The aim of this search is to find the share of Pt replaced by Au at which the lattice parameter b of Pt2WMo (Pmm2) reaches 4.5455 Å, within 0.0010 Å. The question is answered with MACE-MPA-0 calculations in MACE. Only the settings 0, 6.25, 12.5 and 25 % are available for the runs.

Starting at 0 %, the calculation returns 4.5322 Å. The search began at one of the two extreme settings, and the value obtained there was too low. This leaves only the settings on a single side as options, and 6.25 % was run next. It gave 4.5379 Å. Drawing a straight line through the last two runs places the target near 14.6 %. The closest setting that can be used is 12.5 %, and there the result is 4.5457 Å. This is within the tolerance, and the search ends here after three runs.